## Matching a required mean nearest-neighbour distance within crystals of two elements

The search covers 12 crystals of two elements. Target: a mean nearest-neighbour distance of 2.23 Å, tolerance 0.03 Å. Each candidate is calculated separately with LDA+SOC in the unnamed plane-wave code. The candidates and their known mean atomic mass values are as follows.

| candidate | structure | mean atomic mass (u) |
|---|---|---|
| Y2S3 | P-3m1 | 55 |
| Zn3Al | Cu3Au type | 56 |
| Y2O3 | P-3m1 | 45 |
| TaPd | CsCl type | 144 |
| ScS | rock salt | 39 |
| ScP | rock salt | 38 |
| AlPt3 | I4/mcm | 153 |
| SnC | zinc blende | 65 |
| TiC | zinc blende | 30 |
| TaPd | R-3m | 144 |
| Y2Se3 | P-3m1 | 83 |
| AlCu3 | Cu3Au type | 54 |

For crystals of two elements, earlier results show that those with a higher mean atomic mass mostly have a larger mean nearest-neighbour distance. The next candidate is chosen on this basis.

The first candidate is TaPd (R-3m), with a mean nearest-neighbour distance of 2.80 Å.

Since the value exceeds the target, Y2O3 is chosen next for its lower mean atomic mass of 45 u. Result: 2.24 Å.

This is the crystal sought, and the search ends.